At what biaxial strain in the (0001) plane does the mean nearest-neighbour distance of CrFeO3 (R3c) reach 1.9223 Å, within 0.0010 Å? We answer this with rigid-ion Morse calculations in LAMMPS. Calculations can only be run at the following settings: -1, 0, +1 and +2 %.

A first calculation at +2 % yields 1.9391 Å. Because stretching a crystal usually moves its atoms apart, a result that is too high calls for a move towards +1 %. That run gives 1.9301 Å.

Drawing a straight line through the last two results suggests about +0.1 %. The nearest setting we can use is 0 %, giving 1.9216 Å. This is close enough to 1.9223 Å, and the search ends after three runs.